We determine the biaxial strain in the (0001) plane at which the volume per atom of SiGe5C2 (R3m) reaches 16.36 Å³ within 0.05 Å³, using PBEsol calculations in Quantum ESPRESSO 7.5. Calculations are available only at the following settings: -2, -1, 0, +1 and +2 %.

Starting at −2 %, the calculation returns 16.12 Å³. It is known that stretching a crystal usually gives it more volume. As the value so far is too low, the search moves to 0 %, which gives 16.63 Å³. Taking the last two results as linear gives about −1.1 % for the target. The nearest available setting is −1 %, with 16.36 Å³. This lies within the tolerance, and the search ends.